### Finding the biaxial strain in the (10-10) plane that gives Ti4AlInO2 (P-6m2) its wanted volume per atom

At which biaxial strain in the (10-10) plane does the volume per atom of Ti4AlInO2 (P-6m2) reach 14.303 Å³, within 0.010 Å³? Calculations with CHGNet 0.3.0 in the chgnet package answer this. Only the settings -1.6, -0.8, 0, +0.8 and +1.6 % are available for a run, and the search stays within them.

The search begins at 0 %, which gives 14.141 Å³. So far the value is too low. We know that stretching a crystal usually gives it more volume. This points to +0.8 % as the next setting, and it yields 14.218 Å³. A linear estimate from the last two runs puts the target near +1.68 %. We run the nearest available setting, +1.6 %, and obtain 14.301 Å³. This lies within the tolerance, so the search stops after three runs.